**Screening crystals that contain phosphorus for a target minimum direct gap**

This search aimed to find, among 9 crystals that contain phosphorus, one whose minimum direct gap came within 0.1 eV of 1.6 eV. Each candidate was calculated in turn with mBEEF using VASP. The structures used here had previously been relaxed with r2SCAN.

The search made use of the mean atomic mass, known for every candidate, as listed in the following table.

| candidate | structure | mean atomic mass (u) |
|---|---|---|
| LaCdPO | R-3m | 74.6 |
| LaMgPO | R-3m | 52.5 |
| CaLaPO | R-3m | 56.5 |
| In4CdP4Se | R3m | 77.5 |
| Al2In2As3P | Amm2 | 67.4 |
| LaZnPO | R-3m | 62.8 |
| CsP2H5O8 | P-1 | 20.5 |
| Ga6Sb5P | Pmm2 | 88.2 |
| Al2In3P5 | I-4m2 | 55.3 |

For crystals that contain phosphorus, a higher mean atomic mass had mostly coincided with a smaller minimum direct gap in earlier results, so candidates were selected with this in mind.

The search began with Al2In3P5, which gave 1.8 eV. The result was too high. A candidate with a higher mean atomic mass was therefore chosen, CaLaPO at 56.5 u, and it gave 2.8 eV. Against the rule of thumb, the result for CaLaPO lay further from the target than before. The mean atomic mass therefore did not account for everything, and the search proceeded. To bring the value down, the search moved to a higher mean atomic mass: Al2In2As3P, with 67.4 u, gave 1.4 eV. A straight line through the last two results gave about 65.8 u for the mean atomic mass at the target. The candidate left closest to this was LaZnPO, at 62.8 u, and it gave 1.6 eV. With this result the crystal being looked for had been found, after four runs.